The question is at what pressure the lattice parameter c of Cr2FeRuN (P4/mmm) equals 3.736 Å, give or take 0.008 Å. Each run is a SevenNet-l3i5 calculation in SevenNet. Only a fixed set of settings can be run here: 0, 1.5, 3 and 4.5 GPa.

Run one is at 0 GPa and yields 3.765 Å.

The value so far is too high. Since pressure usually shortens the lattice parameters, the next setting to try is 1.5 GPa. It gives 3.731 Å.

Good enough. The search is finished.

By interpolation between the runs, the exact target of 3.736 Å would lie at about 1.28 GPa.